### Searching crystals of space group C2/m for a wanted longitudinal speed of sound

The task: among 15 crystals of space group C2/m, find a crystal with a longitudinal speed of sound of 4.6 km/s, within 0.2 km/s. UPET with PET-OMat-S calculates one candidate after another. Earlier calculations give the volume per atom of each candidate, as the following table lists.

```
candidate,volume per atom (Å³)
ZrVC2,11.01
Pb7Te2S5,29.36
AlNi2Cu3O6,10.81
CaScGa8,19.93
Pt2MoSnS8,22.09
Zr2HfSn3N8,13.68
CoNi2IrSi8,13.74
Co2PbAs2H2O10,11.35
Sc5Al3N8,10.43
Nb5Ag3,18.20
HfW2Si6,14.53
Mn2Fe2Co,11.24
HfNb4N5,11.24
Zr3Hf2N5,11.95
V2Cd2O7,14.89
```

To choose among the candidates, the search uses what earlier results show for crystals of space group C2/m, namely that a larger volume per atom mostly comes with a lower longitudinal speed of sound.

1. We begin with ZrVC2 and obtain 8.2 km/s.
2. Too high, so we pick a crystal with a larger volume per atom, namely Pt2MoSnS8 at 22.09 Å³. It yields 3.7 km/s.
3. A linear estimate from the last two results points to a volume per atom near 19.87 Å³. The closest remaining candidate is CaScGa8 (19.93 Å³), which yields 3.9 km/s.
4. Joining the last two results by a straight line, we expect the target at a volume per atom of about 12.37 Å³. Zr3Hf2N5, at 11.95 Å³, lies nearest and gives 6.6 km/s.
5. The last two points, on a straight line, place the target near a volume per atom of 17.86 Å³. We choose Nb5Ag3, whose volume per atom of 18.20 Å³ comes closest, and obtain 4.5 km/s.

That matches the target of 4.6 km/s, and the search stops after five runs.